Which of 11 crystals of four elements has a mean nearest-neighbour distance of 2.0242 Å, within 0.0200 Å? The mean nearest-neighbour distance is calculated for one candidate at a time with revPBE in SIESTA.

The mean atomic mass of each candidate is already known and is listed below.

| candidate | mean atomic mass (u) |
|---|---|
| Zn3Cd2Te3Se2 (Cm) | 96.2 |
| LaCuAsCl (R3m) | 78.2 |
| RbLiTa2O6 (Amm2) | 55.0 |
| LaCuSbCl (R3m) | 89.9 |
| Sc4AlGaN6 (Cm) | 30.0 |
| ZrHfRuN3 (P2_1/m) | 68.8 |
| NiPdPt2Si4 (Pm) | 83.5 |
| YRe2SiC (Cmcm) | 100.3 |
| TaWSiN (Pmm2) | 101.7 |
| Sr2ZrTiO6 (P4/mmm) | 41.0 |
| Ti2W2Si3Ge (Pmm2) | 77.5 |

For crystals of four elements, previous results link a higher mean atomic mass to a larger mean nearest-neighbour distance in most cases, which informs the next choice.

First calculated: YRe2SiC, at 2.2173 Å.

The value is above the target, so LaCuAsCl comes next. Its mean atomic mass, 78.2 u, is lower, and its result is 2.4286 Å.

LaCuAsCl does not follow the rule of thumb: its result moved away from the target. Other factors besides mean atomic mass play a part. To bring the value down, Sc4AlGaN6 is taken next, with a lower mean atomic mass of 30.0 u. It gives 2.0122 Å.

The target value 2.0242 Å is met by this crystal, and the search stops.